The transverse speed of sound of crystals that contain niobium and the search for a target value

To find the crystal among 13 crystals that contain niobium whose transverse speed of sound is 1.27 km/s, within 0.09 km/s, the candidates were calculated one by one with UPET at the PET-OMAD-S level. The table below gives the mean nearest-neighbour distance for each candidate, taken from earlier calculations.

<table>
<tr><th>candidate</th><th>mean nearest-neighbour distance (Å)</th></tr>
<tr><td>TiNb2C3 (Immm)</td><td>2.186</td></tr>
<tr><td>TaNbRu2Sb2 (P-4m2)</td><td>2.651</td></tr>
<tr><td>Ti2Nb3Si3 (P6_3/mcm)</td><td>2.582</td></tr>
<tr><td>TaNbAl6 (Cmmm)</td><td>2.702</td></tr>
<tr><td>Ta2NbN3 (P-6m2)</td><td>2.210</td></tr>
<tr><td>Ta4Nb2AsPC4 (Cm)</td><td>2.197</td></tr>
<tr><td>HfNbB4 (Pmmm)</td><td>2.009</td></tr>
<tr><td>TaNb (CsCl type)</td><td>2.839</td></tr>
<tr><td>TaNbC2 (P-3m1)</td><td>2.251</td></tr>
<tr><td>TaNbSbAs (Imm2)</td><td>2.651</td></tr>
<tr><td>NbAsP (C2/m)</td><td>2.490</td></tr>
<tr><td>TiNb2N3 (P-3m1)</td><td>2.147</td></tr>
<tr><td>Zr2Nb3N5 (R-3m)</td><td>2.214</td></tr>
</table>

The choice of candidates was guided by earlier results for crystals that contain niobium, which show that those with a larger mean nearest-neighbour distance mostly have a lower transverse speed of sound. The search begins with TaNbRu2Sb2, for which the calculation gives 2.40 km/s. As this is too high, a crystal with a larger mean nearest-neighbour distance was needed, so TaNb (mean nearest-neighbour distance of 2.839 Å) came next and gave 1.25 km/s. That is within the tolerance, which identifies this crystal as the one being searched for.